Question: at which strain along [1-100] under uniaxial stress does the mean nearest-neighbour distance of TaSiC2 (P6_3mc) reach 1.945 Å, within 0.001 Å? Calculations with PBEsol in VASP 6.6.1 are used to answer it. Only the following settings can be checked: -2.25, -1.5, -0.75 and 0 %.

A first calculation at 0 % returns 1.956 Å. Current result: too high. It is known that stretching a crystal usually moves its atoms apart. That points to −0.75 %, which gives 1.950 Å.

A straight line through the last two runs reaches the target at about −1.37 %. The nearest available setting is −1.5 %, which gives 1.945 Å. Since this is within tolerance, the search ends after three runs.